The task: find one of 11 crystals that contain bismuth whose maximum zone-centre phonon frequency without LO shift is 218 cm⁻¹, within 10 cm⁻¹. We calculate candidates one by one with LDA in CP2K. The mean atomic mass of every candidate is already known. The table lists it.

| candidate | mean atomic mass (u) |
|---|---|
| SnPbBi2O6 (R-3) | 84.0 |
| YBiSe2S (R3m) | 97.6 |
| BiSb3S6 (R3m) | 76.7 |
| CoBi (NiAs type) | 134.0 |
| AgBiSe2 (R-3m) | 118.7 |
| Ca6SiBiN2 (Fm-3m) | 50.6 |
| Al2InBiAs2 (P3m1) | 87.9 |
| SnBiSbTe4 (P2_1/m) | 137.1 |
| MnBi2Te2Se2 (R-3m) | 126.6 |
| CuBiO2 (Pma2) | 76.1 |
| In2BiAs (I-42d) | 128.4 |

Earlier results for crystals that contain bismuth show that those with a higher mean atomic mass mostly have a lower maximum zone-centre phonon frequency without LO shift. We use this to guide the choice. Candidate one is SnPbBi2O6. The calculation gives 592 cm⁻¹. Too high. CoBi has a higher mean atomic mass, 134.0 u. Its result is 223 cm⁻¹. This crystal fits the target of 218 cm⁻¹. We end the search here.